Question: which of 11 films that contain sulfur has a net spin moment per atom of 0.644 μB, within 0.040 μB? The net spin moment per atom is calculated for one candidate at a time with PBE in Quantum ESPRESSO 7.5.

Known values of the mean nearest-neighbour distance, from earlier calculations, are as follows.

| candidate | crystal structure | film | mean nearest-neighbour distance (Å) |
|---|---|---|---|
| CrAgS2(11-20) | R3m | 7.1 Å | 2.34 |
| MnCdS2(100) | Pmn2_1 | 8.2 Å | 2.40 |
| MnS(001) | rock salt | 15.3 Å | 2.52 |
| KMnS2(001) | C2/c | 9.7 Å | 2.45 |
| V2SO3(100) | – | 9 Å, S at the surface | 1.92 |
| Ti3Nb3S2O10(100) | – | 10 Å, S at the surface | 2.02 |
| Cr3S4(001) | C2/m | 10.8 Å | 2.27 |
| MnS2(001) | Pa-3 | 11.0 Å | 2.25 |
| Ti2FeS4(001) | C2/m | 5.3 Å | 2.39 |
| NaCrSeS(11-20) | R3m | 7.4 Å | 2.47 |
| TiFeS2(10-10) | P-3m1 | 8.7 Å | 2.35 |

For films that contain sulfur, earlier results link a larger mean nearest-neighbour distance to a larger net spin moment per atom in most cases. The choice of candidates follows that trend. Starting with MnCdS2(100) gives a net spin moment per atom of 1.250 μB. Next, MnS2(001), picked for its smaller mean nearest-neighbour distance of 2.25 Å because the last value was too high. It returns 0.667 μB. Since this crystal fits, the search stops after two runs.